Finding the biaxial strain in the (11-20) plane that gives InAg (WC type) the wanted density

So, for InAg (WC type), we're looking for the biaxial strain in the (11-20) plane where the density comes out at 9.277 g/cm³, within 0.001 g/cm³. Each run is a PBEsol calculation in VASP. Before guessing, remember that the setting can only be -2, -1, 0, +1 and +2 %, because those are the runs we are able to do.

We start at 0 % and get 9.279 g/cm³. Here is the reasoning. The value is too high, and stretching a crystal usually lowers its density. Following that, we pick +1 % and get 9.277 g/cm³. That is within the tolerance, so we stop.